I wanted one of 11 sheets that contain indium with an effective hole mass of 0.607 mₑ, within 0.010 mₑ. The candidates were calculated one by one with PBEsol in VASP. For each candidate, the band gap is already available from earlier calculations:

```
candidate      band gap (eV)
In4TeSe2S                1.3
AlGaIn2Te2Se2            1.2
InBCO                    0.7
In2Si2TeS5               1.7
GaIn2Sb3S9               1.0
InSiTeS2                 1.5
Al4GaInTe2Se4            1.6
In2Si2Te5S               0.8
InI3                     1.8
AlGa3In4Se2S6            2.0
GaIn2Sb3Se9              0.7
```

The earlier results for sheets that contain indium point to a trend: a larger band gap mostly goes along with a larger effective hole mass. That's what guides the choice here. The first candidate is AlGaIn2Te2Se2, and its effective hole mass comes out at 0.227 mₑ. Since the result is below the target, I picked a crystal with a larger band gap, In4TeSe2S with 1.3 eV, and got 0.239 mₑ. The value falls short, so the search moves to a larger band gap. InSiTeS2, with 1.5 eV, comes out at 0.602 mₑ. InSiTeS2 comes out at 0.602 mₑ, which is close enough to 0.607 mₑ. The search took three runs.